# Search among crystals of space group Pmm2 for a set volume per atom

Target: a volume per atom of 15.2 Å³, within 0.5 Å³, for one of 11 crystals of space group Pmm2. Calculations are done one at a time with PBE+D3(BJ) in CP2K.

Listed below is the mean atomic mass of every candidate, known in advance.

```
candidate    mean atomic mass (u)
AlGaSbN                      58.1
Ca12SiGe3O4                  39.5
ZnCdTeSe                     96.1
B4PN3                        14.5
CdSnTeSe                    109.4
Al3InSb4                     85.4
AlGaAsN                      46.4
GaInSbN                      80.1
AlGaBiN                      79.9
Ga4PN3                       44.0
AlGaPN                       35.4
```

For crystals of space group Pmm2, earlier results link a higher mean atomic mass with a larger volume per atom in most cases. Candidates are picked with this in mind.

First candidate: AlGaSbN, with a volume per atom of 18.4 Å³. Since the value is too high, a crystal with a lower mean atomic mass is chosen next. This is AlGaAsN, with 46.4 u, and it gives 16.2 Å³. A straight line through the last two results puts the target at a mean atomic mass of about 41.1 u. Nearest among those left is Ca12SiGe3O4 (39.5 u), which gives 20.9 Å³. The result for Ca12SiGe3O4 moved away from the target, against the rule of thumb. So the mean atomic mass is not all that counts. To bring the value down, B4PN3 is chosen (mean atomic mass 14.5 u, lower). Result: 10.4 Å³. Drawing a straight line through the two latest points gives a mean atomic mass of roughly 25.9 u. AlGaPN, with 35.4 u, is nearest and yields 15.1 Å³. This is the crystal that was looked for, so the search stops here.